Determination of the strain along [001] under uniaxial stress at which Y3Si6N11 (P4bm) attains a specified volume per atom

For Y3Si6N11 (P4bm), the strain along [001] under uniaxial stress is to be found at which the volume per atom equals 12.287 Å³ within 0.020 Å³. Runs are made with PBE in VASP 6.6.1. Runs are limited to the following settings: -2, -1, 0, +1 and +2 %.

The initial run is carried out at 0 % and gives 12.122 Å³. Because stretching a crystal usually gives it more volume, a value that is too low indicates on which side the search should continue. Accordingly, +2 % is tried next, and 12.300 Å³ is obtained. With this result inside the tolerance, the search is complete after two runs.